## Searching crystals that contain iodine for a chosen net spin moment per atom

Let's find which of 8 crystals that contain iodine reaches a net spin moment per atom of 0.82 μB, within 0.03 μB. The net spin moment per atom of each candidate comes from LDA in CP2K, one at a time.

We can start from what earlier calculations tell us, namely the density of states near the Fermi level of each candidate:

```
candidate,DOS within 0.2 eV of the Fermi level (states/eV per atom)
Cr2SeI2O (Pmm2),0.45
CrCuIN (R3m),0.52
KTiPI (R3m),0.59
Cr2SbIBr2 (Pmm2),0.51
MgCuPI (R3m),0.70
Cr2AsIBr2 (Pmm2),0.32
CoNiSbI (P3m1),0.78
Cr2PIBr2 (Pmm2),0.31
```

Among crystals that contain iodine, a higher density of states near the Fermi level has mostly gone with a smaller net spin moment per atom in earlier results, so we can use the density of states near the Fermi level as a guide.

1. The first candidate is KTiPI, which gives 0.25 μB.
2. We're under the target, so the next candidate should have a lower density of states near the Fermi level. Cr2AsIBr2 has 0.32 states/eV per atom, and it comes out at 1.00 μB.
3. The result is above the target, so we pick a crystal with a higher density of states near the Fermi level, namely Cr2SeI2O at 0.45 states/eV per atom, and get 1.00 μB.
4. Since that's too high, we look for a higher density of states near the Fermi level. For CrCuIN the density of states near the Fermi level is 0.52 states/eV per atom, and the result is 0.80 μB.

This is close enough to the target of 0.82 μB, so the search can stop with this crystal.